At what thickness of a film with (11-20) faces does the work function of GeC (R-3m) come to 4.496 eV, within 0.010 eV? I answered this with PBE calculations in the unnamed code. It should be said that runs could only be carried out at 6.5, 9.8, 13 and 16.3 Å, and no intermediate settings were considered.

A first run was made at 13 Å, and the result is 4.419 eV. This is too low, and one run does not show which way to go, so a second run was made at 9.8 Å. It gives 4.501 eV. As this falls within the tolerance, no further runs were needed.